# Finding the strain along [110] under uniaxial stress that gives MgS (rock salt) a chosen transverse strain

I tried to determine the strain along [110] under uniaxial stress at which MgS (rock salt) reaches a transverse strain of -0.66 %, allowing a deviation of 0.07 %. All runs were done with PBEsol in ABINIT. Runs were possible only at -3, -1.5, +1.5 and +3 %, so I had to choose from these values.

I began with a run at -3 %, which gave 0.66 %.

The value so far was too high. Since a crystal that is stretched in one direction usually shrinks across it, I moved to +1.5 %, which gave -0.33 %.

From a linear estimate based on the last two runs, the target should be at about +3.0 %. I ran the closest available setting, +3 %, and got -0.64 %.

That is close enough to the target of -0.66 %, and the search ended after three runs.